Which strain along [010] under uniaxial stress gives SrCa3Si8 (C222) a volume per atom of 20.873 Å³? A result within 0.010 Å³ counts as a hit. Runs are made with r2SCAN in VASP. The calculations can be done only at -3.6, -2.4, -1.2 and 0 %.

The first setting tried is 0 %. It yields 21.151 Å³. Our value is too high. It is known that stretching a crystal usually gives it more volume. This points to -1.2 % as the next setting. With -1.2 %, the value is 21.070 Å³. A linear estimate from the last two runs points to about -4.1 %. We take the nearest setting, -3.6 %. The result is 20.880 Å³. The value lies within the tolerance. We stop after three runs.